## Tuning the volume per atom of CrP (Pnma) through the biaxial strain in the (100) plane

Using PBE in Quantum ESPRESSO, we look for the biaxial strain in the (100) plane that brings the volume per atom of CrP (Pnma) to 12.148 Å³, within 0.030 Å³. We're limited here, because the only settings available for a run are -4.5, -3, -1.5 and 0 %.

Our opening run at -3 % yields 11.680 Å³. The value so far is too low, and since stretching a crystal usually gives it more volume, the next setting to try is -1.5 %, which gives 11.901 Å³. From the last two runs, a straight line suggests about +0.2 %. So 0 % is next, being the nearest we have, and it comes out at 12.128 Å³. So we have hit the target of 12.148 Å³ within the tolerance, and it took three runs in total.